MoSe2 (single layer): biaxial strain in its plane required for a given minimum direct gap

Calculations with HSE06@PBE in GPAW were used to find at which biaxial strain in its plane the minimum direct gap of MoSe2 (single layer) came to 2.061 eV, within 0.010 eV. Before these calculations, all structures had been relaxed using PBE. Only the settings -1, -0.5, 0, +0.5 and +1 % were open to calculation.

The search began at 0 %, where the calculation gave 1.930 eV.

The result was too low, and by itself it could not show the direction to take. A run at +1 % followed and gave 1.811 eV.

A linear estimate from the last two runs gave about -1.10 %, and the calculation was therefore made at -1 %, the nearest setting, yielding 2.057 eV.

This met the tolerance, and the search stopped after three runs.